**Screening of films with (110) faces that contain arsenic for a target electron affinity**

Among 13 films with (110) faces that contain arsenic, the one with an electron affinity of 4.73 eV, within 0.03 eV, is sought. The electron affinity is calculated for one candidate at a time with r2SCAN in the unnamed code. Earlier calculations provide the band gap of every candidate, as summarised in the table below.

```json
[
  {"candidate": "GaAlAs2(110)", "crystal structure": "I-42d", "film": "18.0 Å", "band gap (eV)": 1.253},
  {"candidate": "Ga2SbAs(110)", "crystal structure": "–", "film": "9 Å, As at the surface", "band gap (eV)": 0.879},
  {"candidate": "PdAsSe(110)", "crystal structure": "P2_13", "film": "4.3 Å", "band gap (eV)": 0.184},
  {"candidate": "BeSnAs2(110)", "crystal structure": "I-42d", "film": "15.8 Å", "band gap (eV)": 0.600},
  {"candidate": "Cd2Ge2As3N(110)", "crystal structure": "–", "film": "8 Å, N at the surface", "band gap (eV)": 0.779},
  {"candidate": "Be5Sn5As4P6(110)", "crystal structure": "–", "film": "10 Å, As at the surface", "band gap (eV)": 0.566},
  {"candidate": "Ga3AsN2(110)", "crystal structure": "Cmc2_1", "film": "10.3 Å", "band gap (eV)": 1.555},
  {"candidate": "BAs(110)", "crystal structure": "zinc blende", "film": "20.4 Å", "band gap (eV)": 0.526},
  {"candidate": "InAs(110)", "crystal structure": "zinc blende", "film": "10.8 Å", "band gap (eV)": 0.954},
  {"candidate": "Cd2Ge2BiAs3(110)", "crystal structure": "–", "film": "8 Å, Bi at the surface", "band gap (eV)": 0.544},
  {"candidate": "Sr2ZnAsP(110)", "crystal structure": "Cmc2_1", "film": "4.1 Å", "band gap (eV)": 1.366},
  {"candidate": "In2AsP(110)", "crystal structure": "I-42d", "film": "8.6 Å", "band gap (eV)": 1.381},
  {"candidate": "Mn2As2O7(110)", "crystal structure": "C2/m", "film": "15.7 Å", "band gap (eV)": 1.371}
]
```

Earlier results for films with (110) faces that contain arsenic show that those with a larger band gap mostly have a smaller electron affinity. This was used to guide the choice of candidates.

For Sr2ZnAsP(110), the first candidate, the electron affinity is calculated to be 1.82 eV. This result is too low, so a crystal with a smaller band gap is taken next: PdAsSe(110), with a band gap of 0.184 eV. It gives 4.89 eV. As the value exceeds the target, a candidate with a larger band gap is chosen, namely BAs(110) (0.526 eV), which yields 4.72 eV. This is within the tolerance of the target, 4.73 eV, and this crystal is therefore identified as the one sought. The search ended after three runs.